# Identification of a crystal with a given change in volume per atom among phosphorus-doped crystals

The search concerned 10 phosphorus-doped crystals. A change in volume per atom of 7.98 %, with a tolerance of 0.30 %, was to be found, and the candidates were calculated one at a time at the SevenNet-0+D3(BJ) level with SevenNet 0.13.0. For each candidate, the distance to the site's neighbours was determined in earlier calculations. These values are listed in the following table.

```
candidate   crystal structure                     defect  mean distance to neighbours (Å)
InGaZnO4                  R3m  P-doped, cell of 28 atoms                            2.368
ZnCdTeSe                 P3m1  P-doped, cell of 36 atoms                            2.366
ZrSiTe                 P4/nmm  P-doped, cell of 48 atoms                            2.607
ZnCdSiO4           I2_12_12_1  P-doped, cell of 28 atoms                            2.219
WMo3SeS7                 P3m1  P-doped, cell of 48 atoms                            2.438
TiSi2O6                    C2  P-doped, cell of 36 atoms                            2.255
LiNbO2               P6_3/mmc  P-doped, cell of 32 atoms                            2.279
Al2Ga3InN6                 Cm  P-doped, cell of 24 atoms                            2.319
CaH2O2                  P-3m1  P-doped, cell of 30 atoms                            1.481
Ga8Se5S3                 P3m1  P-doped, cell of 48 atoms                            2.361
```

The selection is guided by earlier results for phosphorus-doped crystals, in which a larger distance to the site's neighbours mostly went with a smaller change in volume per atom. The calculations began with P-doped ZnCdSiO4, whose change in volume per atom came out as 3.33 %. The value falls short of the target. Accordingly, P-doped CaH2O2, whose distance to the site's neighbours is smaller at 1.481 Å, was calculated next and yielded 7.92 %. This crystal is therefore the one that was sought, and the search is ended.